This section determines the thickness of a film with (11-20) faces at which Zr2S (CdI2 type) has a density of states near the Fermi level of 0.895 states/eV per atom, to within 0.040 states/eV per atom, using PBEsol calculations in GPAW 26.7.0. I took the structures from an earlier relaxation with r2SCAN. I could run the calculations only at the following settings: 3.5, 7, 10.6 and 14.1 Å.

My first calculation was made at 3.5 Å and gave 1.648 states/eV per atom.

At the extreme setting used first, the result came out too high. This left settings on one side only, and the following run, at 10.6 Å, gave 0.900 states/eV per atom. With this value inside the tolerance, I ended the search, having made two runs.